At which share of O replaced by F does the maximum atomic spin moment of VO2 (rutile) reach 0.94 μB, to within 0.02 μB? Calculations with PBEsol in the unnamed plane-wave code can answer that. Runs are possible at 0, 6.25, 12.5 and 25 %, and at no other settings.

Starting at 12.5 %, the calculation gives 1.03 μB. The value is above the target. With a single point the direction is unclear, so the next run is at 0 %, giving 0.79 μB.

Going by a straight line through the last two runs, the target should be near 7.8 %. The nearest setting, 6.25 %, produces 0.93 μB. Close enough: the search is complete.